**Search over the pressure for a target elastic constant C11 of ZnS (zinc blende)**

The question was at which pressure ZnS (zinc blende) would have an elastic constant C11 of 118.05 GPa, to within 2.00 GPa. Calculations with PBEsol in Quantum ESPRESSO 7.5 were used to answer it. For this question, the available settings were 0, 2.5, 5, 7.5 and 10 GPa, and each run used one of these values.

At 0 GPa, the first calculation gave 107.82 GPa. With the first result too low at the outermost setting, only one direction was left to search. I then ran 2.5 GPa, and it gave 118.00 GPa. As this was close enough to 118.05 GPa, the search was finished.